### The biaxial strain in the (001) plane required for a target strain normal to the plane in IrMoO5 (Amm2)

At which biaxial strain in the (001) plane does IrMoO5 (Amm2) attain a strain normal to the plane of 1.216 %, to within 0.100 %? This was determined from LDA calculations performed with SIESTA. Calculations are available only at the following settings: -2.4, -1.2, +1.2 and +2.4 %.

An initial calculation at +1.2 % yields −0.511 %.

It is known that a crystal that is stretched in a plane usually gets thinner across it. As the value so far was too low, the search moved to −2.4 %, where the result was 1.158 %.

The tolerance is thus satisfied, and the search terminates after two runs.